A mean nearest-neighbour distance of 3.105 Å, within 0.003 Å, is targeted for CsPbBrCl2 (P4/mmm) by varying the biaxial strain in the (100) plane. All runs were made in MACE with MACE-MPA-0. The available settings are limited to -3, -2, -1 and 0 %.

The first run, at 0 %, gives 3.138 Å. The value so far is too high. Since stretching a crystal usually moves its atoms apart, the next run uses -1 %, which gives 3.120 Å. From a straight line through the two most recent results, the target should be met near -1.8 %. The run was made at -2 %, the nearest possible setting, giving 3.103 Å. That lies within the tolerance, and no further runs were needed.